A search was made for the pressure at which the density of Ta3NbRu4 (Pmmm) equals 13.431 g/cm³ to within 0.020 g/cm³, using MACE-MPA-0 as implemented in MACE 0.3.16. Calculations are available only at 0, 1.5, 3 and 6 GPa, so the search is confined to these settings.

Starting at 0 GPa, the calculation gives 13.336 g/cm³. Because pressure raises the density, a result that is too low points to the side of the range where 3 GPa lies, and the run at that setting gave 13.523 g/cm³. From the last two runs, a linear estimate puts the target at roughly 1.5 GPa. The closest setting that can be used is 1.5 GPa, where the value is 13.430 g/cm³. This is close enough to the target of 13.431 g/cm³, and the search ended after three runs.